Finding the strain along [100] under uniaxial stress that gives Ag4SiGeS6 (P1) the wanted band gap

Question: at which strain along [100] under uniaxial stress does Ag4SiGeS6 (P1) reach a band gap of 1.303 eV, to within 0.009 eV? The answer comes from r2SCAN calculations run in VASP 6.6.1. The available runs cover -2, -1, 0, +1 and +2 %, and nothing in between or beyond.

We start at 0 %, which gives 1.261 eV. Too low so far. To see which way the value moves, we add a run at +2 %, which gives 1.159 eV. Going by a straight line through the last two runs, the target should be at about -0.8 %. Running at the nearest setting, -1 %, gives 1.308 eV. That counts as a match for the target, and the search ends here after three runs.